At what biaxial strain in the (0001) plane does the mean nearest-neighbour distance of HfVSe4 (P-3m1) come to 2.567 Å, to within 0.001 Å? I looked for it with PBE+D3(BJ), run in VASP. I can only run it at -2, -1, 0, +1 and +2 %.

At 0 %, the first result is 2.580 Å. Right now the value is too high. Since stretching a crystal usually moves its atoms apart, I moved to -2 %. The value there is 2.567 Å. At -2 % I get 2.567 Å, which is within tolerance. That ends the search after two runs.